Aim of this series: the biaxial strain in the (0001) plane giving InCuO2 (R-3m) a volume per atom of 13.79 Å³ within 0.02 Å³, found from runs with PET-OMAD-S in UPET. The runs were limited to 0, +0.75, +1.5 and +2.25 %. No other settings were possible.

First run at 0 %: 13.65 Å³. Result too low. Because stretching a crystal usually gives it more volume, the search moved to +1.5 %, which returned 13.94 Å³.

Fitting a straight line to the last two runs gave about +0.72 %. The closest setting on hand, +0.75 %, was run next and gave 13.80 Å³. That met the target within the tolerance. The search was closed after three runs.